**Matching a wanted band gap within crystals of three elements**

RPBE calculations in GPAW, one candidate at a time, seek a band gap of 0.44 eV (within 0.10 eV) among 14 crystals of three elements. The crystal structures were relaxed beforehand with PBE. The candidates, with their known mean atomic mass:

| candidate | structure | mean atomic mass (u) |
|---|---|---|
| ZrHfW4 | F-43m | 167.51 |
| Co2CuAg | P3m1 | 72.32 |
| TaW3N4 | P-3m1 | 98.56 |
| KNbO3 | cubic perovskite | 36.00 |
| GaSbSe3 | Cc | 85.68 |
| FeCuPt2 | P4/mmm | 127.39 |
| AuSbTe2 | R3m | 143.48 |
| GaAlSb2 | P-4m2 | 85.06 |
| ZrSnSe4 | Imma | 87.64 |
| Sc2GaN3 | Immm | 33.61 |
| PbZrO3 | Amm2 | 69.28 |
| Sc2AlN3 | Immm | 26.49 |
| GaAlAs2 | R3m | 61.64 |
| ZrTi3O8 | P3m1 | 30.23 |

Among crystals of three elements, those with a higher mean atomic mass have mostly had a smaller band gap in earlier results, and the choice of candidates follows this.

1. The search starts with Sc2GaN3, whose band gap comes out as 0.93 eV.
2. To bring the value down, GaAlAs2 with a higher mean atomic mass (61.64 u) is calculated next: 0.78 eV.
3. A linear estimate from the last two results places the target near a mean atomic mass of 125.17 u. The closest remaining candidate is FeCuPt2, at 127.39 u, giving 0.00 eV.
4. A straight line through the last two results puts the target at a mean atomic mass of about 90.30 u. Of those left, ZrSnSe4 comes nearest (87.64 u) and gives 0.00 eV.
5. The result is too low, so PbZrO3 follows, with a lower mean atomic mass of 69.28 u. It yields 2.75 eV.
6. The last two results, joined by a straight line, reach the target at a mean atomic mass of about 84.70 u. Of the remaining crystals, GaAlSb2 with 85.06 u is closest. It gives 0.49 eV.

The value falls inside the tolerance, so the search stops with this crystal.